To find which of 9 crystals of space group C2 reaches an effective hole mass of 2.08 mₑ within 0.09 mₑ, candidates are calculated in turn with PBEsol in VASP 6.6.1. Earlier calculations provide the band gap for every candidate. These values are collected in the following table.

```
candidate      band gap (eV)
Zn6Te2Se3S             1.108
B5As2P3                1.071
CsRb3O4                1.777
AlGaCu2Te2Se2          0.413
BaTi2O5                2.095
Ga3In2P5               1.222
SiSnSe2S2              1.601
Mg2ZnCdW4O16           3.095
Nb2Pb3O8               2.905
```

Among crystals of space group C2, a larger band gap has mostly gone together with a larger effective hole mass in earlier results, and the search uses this as a guide.

Starting with BaTi2O5, we obtain 2.75 mₑ. The value is above the target. The next candidate therefore has a smaller band gap: SiSnSe2S2, at 1.601 eV, gives 0.63 mₑ. Joining the last two results with a straight line points to a band gap of about 1.939 eV. Among those still untried, CsRb3O4 (1.777 eV) is nearest, and its result is 2.14 mₑ. Its result matches the target of 2.08 mₑ within the tolerance, so the search stops after three runs with this crystal.